The task is to identify, among 9 crystals of two elements, a crystal whose minimum direct gap equals 1.734 eV within 0.100 eV. Calculations are performed with GLLB-SC in GPAW 26.7.0 for one candidate at a time. The structures used here were not relaxed in the present calculations but had previously been relaxed with r2SCAN+D3(BJ).

The following table lists the mean atomic mass of each candidate, which is already known.

| candidate | structure | mean atomic mass (u) |
|---|---|---|
| RuO4 | C2/c | 33.01 |
| HfS2 | P6_3mc | 80.87 |
| PtO2 | CdI2 type | 75.69 |
| WS2 | P6_3/mmc | 82.65 |
| WS3 | P4/ncc | 70.00 |
| MoSe2 | P6_3/mmc | 84.63 |
| H4C5 | P2_1/c | 7.12 |
| Li2S | rutile | 15.31 |
| AlTe | C2/m | 77.29 |

In earlier results for crystals of two elements, those with a higher mean atomic mass have mostly shown a smaller minimum direct gap, and the selection of candidates relies on this.

The search starts with RuO4, whose minimum direct gap is calculated to be 3.887 eV. To bring the value down toward the target, a crystal with a higher mean atomic mass is chosen next: MoSe2, at 84.63 u, which gives 1.765 eV. This lies within the tolerance around the target of 1.734 eV, so this crystal is the one sought, found after two runs.